Target: a volume per atom of 16.64 Å³, within 1.00 Å³, among 10 crystals of space group R-3. Each candidate is calculated separately with PBE in VASP.

The mean atomic mass is already known for each candidate:

```
candidate	mean atomic mass (u)
Si6C	25.8
Mn	54.9
Be7S	11.9
Sr	87.6
AlCu6	58.3
MgSn6N	93.8
Sb	121.8
Na2MgSb2O6	37.3
MgBe2I6	89.3
PdPt2Se6	107.8
```

Earlier results for crystals of space group R-3 show that those with a higher mean atomic mass mostly have a larger volume per atom as well. That guides which candidate to try.

1. First candidate: PdPt2Se6. Its volume per atom comes out at 25.36 Å³.
2. The result is above the target, so the next candidate should have a lower mean atomic mass. Sr has 87.6 u and comes out at 61.03 Å³.
3. Against the rule of thumb, Sr moved away from the target. Mean atomic mass is a guide, not the whole story. Since the result is too high, we choose Be7S, whose mean atomic mass of 11.9 u is lower. The calculation gives 11.28 Å³.
4. The last two results, joined by a straight line, point to a mean atomic mass of about 20.1 u. Among the candidates left, Si6C is nearest, with 25.8 u, and gives 16.94 Å³.

So this crystal is the one, and no further candidates need checking.